So here's the problem: of 9 crystals that contain nitrogen, which one has a density of 3.7 g/cm³, to within 0.2 g/cm³? We'll compute the density one candidate at a time, with PBE in VASP. The mean atomic mass of every candidate is known in advance, so here it is.

<table>
<tr><th>candidate</th><th>structure</th><th>mean atomic mass (u)</th></tr>
<tr><td>Al3Ga3N2</td><td>P-3m1</td><td>39.8</td></tr>
<tr><td>AlGa2N3</td><td>P1</td><td>34.7</td></tr>
<tr><td>Al2BN3</td><td>P-4m2</td><td>17.8</td></tr>
<tr><td>Ca2Sn2N</td><td>P6_3/mmc</td><td>66.3</td></tr>
<tr><td>YN</td><td>P6_3/mmc</td><td>51.5</td></tr>
<tr><td>Li2WN2</td><td>I4/mmm</td><td>45.1</td></tr>
<tr><td>W4N</td><td>P-4m2</td><td>149.9</td></tr>
<tr><td>ScAl4N</td><td>F-43m</td><td>27.8</td></tr>
<tr><td>Ti2BN3</td><td>P-3m1</td><td>24.8</td></tr>
</table>

Earlier results for crystals that contain nitrogen show that those with a higher mean atomic mass mostly have a higher density. That gives us a way to choose the next candidate. First we calculate W4N. The result is 17.4 g/cm³. We're over the target, so the next candidate should have a lower mean atomic mass. ScAl4N has 27.8 u, and it comes out at 2.7 g/cm³. Using a straight line through the two latest results, we'd want a mean atomic mass of about 36.1 u. Among those left, AlGa2N3 is nearest at 34.7 u, and its result is 5.1 g/cm³. So where does that leave us? Going by the results so far and the rule we used to steer the search, the crystal we want should have a mean atomic mass somewhere between 27.8 u and 34.7 u. None of the candidates we haven't tried yet falls in that window. The closest we got was ScAl4N, at 2.7 g/cm³, so after three runs this is where the search ends without a match.